Which of the 10 crystals of two elements has a minimum direct gap of 2.4 eV, within 0.2 eV, is found by calculating candidates in turn with optB88-vdW in CP2K 2026.2.

The table gives the volume per atom of the candidates, taken from earlier calculations.

| candidate | volume per atom (Å³) |
|---|---|
| Al2O3 (R-3c) | 8.68 |
| WO3 (Cmcm) | 15.95 |
| BN (P-6m2) | 8.96 |
| TiCl4 (P2/c) | 24.37 |
| AuI (P4_2/ncm) | 33.14 |
| SrCl2 (fluorite) | 28.61 |
| Si3Ge2 (Imm2) | 21.77 |
| GeO2 (P3_221) | 13.58 |
| BP (wurtzite) | 11.83 |
| GaTe (R3m) | 31.87 |

For crystals of two elements, earlier results indicate that the minimum direct gap is mostly smaller where the volume per atom is larger. The choice of candidates follows this trend.

The search begins with GaTe, which gives 0.2 eV.

The last result is too low, so the next candidate has a smaller volume per atom: TiCl4, with 24.37 Å³. It gives 2.3 eV.

The tolerance is met, and the search ends with this crystal.